How to tune the volume per atom of Si2SnC (Pmm2) through the pressure

For Si2SnC (Pmm2), we want to find the pressure at which the volume per atom comes to 16.54 Å³, within 0.07 Å³. We answer this with calculations using PBEsol in VASP 6.6.1. Only the following settings are open to us for calculations: 0, 2.5, 5 and 10 GPa. Any answer must come from one of these.

The search starts at 0 GPa, where the result is 17.23 Å³. Let us use what we know from physics. The current value is too high, and pressure lowers the volume per atom. That points us toward 2.5 GPa, and the calculation gives 16.84 Å³.

The last two runs define a straight line, and that line reaches the target near 4.4 GPa. The closest setting on offer is 5 GPa. It gives 16.49 Å³. This run, at 5 GPa, gives 16.49 Å³ and so meets the target. We are done after three runs.